**Finding the right minimum direct gap among crystals that contain cadmium**

The goal was to find, among 11 crystals that contain cadmium, a crystal with a minimum direct gap of 2.474 eV, give or take 0.070 eV. Candidates were calculated one by one with optB88-vdW in VASP. For each candidate, the mean atomic mass was known beforehand:

```
candidate	mean atomic mass (u)
CdPb2SeS2 (P-3m1)	111.65
CdPbCl4 (P4/mmm)	76.90
MgCdTe2 (R3m)	97.98
CdS (wurtzite)	72.23
In2CdO4 (spinel)	58.01
CdTiO3 (R3c)	41.65
Ga2CdO4 (spinel)	45.12
CdPbF4 (P4/mmm)	65.93
MgCdTe2 (I-42d)	97.98
CdBr2 (R-3m)	90.74
Cd4TeSe3 (P-43m)	101.77
```

Earlier results for crystals that contain cadmium showed that those with a higher mean atomic mass mostly had a smaller minimum direct gap, and this guided the choice.

MgCdTe2 (I-42d) was calculated first. Its minimum direct gap came to 1.417 eV. The result fell short, so a crystal with a lower mean atomic mass came next. CdS, at 72.23 u, gave 0.990 eV. The value for CdS ended up further from the target, so the mean atomic mass evidently did not settle everything. The search proceeded. Since the value was below the target, CdTiO3 was tried next, with a lower mean atomic mass of 41.65 u. The result was 2.448 eV. That was close enough to 2.474 eV, so this crystal was the one the search had been looking for. It took three runs.